Among 9 crystals that contain titanium, one with an electronic permittivity within 0.200 of 2.565 is sought. Calculations with PBEsol in VASP are run for one candidate at a time.

The table below lists the band gap of each candidate, taken from earlier calculations.

```
candidate           band gap (eV)
MgTiO3 (R3m)                  2.2
TiGe3O8 (P3m1)                3.2
SrZrTiSnO6 (F-43m)            2.3
Hf3TiO8 (Immm)                2.6
ZrTiGe2O6 (P4mm)              1.5
Ba2TiSiO6 (Fm-3m)             2.3
La2TiPbO6 (R-3)               2.0
Yb2Ti2O7 (Fd-3m)              2.6
ZrTiSi2O8 (P-4m2)             4.1
```

Earlier results for crystals that contain titanium show that those with a larger band gap mostly have a lower electronic permittivity. This guides the choice of candidates.

1. The first candidate is ZrTiGe2O6, and its electronic permittivity comes out as 6.179.
2. That is too high, so a crystal with a larger band gap comes next: Hf3TiO8, with 2.6 eV. It gives 5.429.
3. Too high. The search turns to ZrTiSi2O8, whose band gap of 4.1 eV is larger, and finds 2.454.

This crystal is the one that was looked for, found after three runs.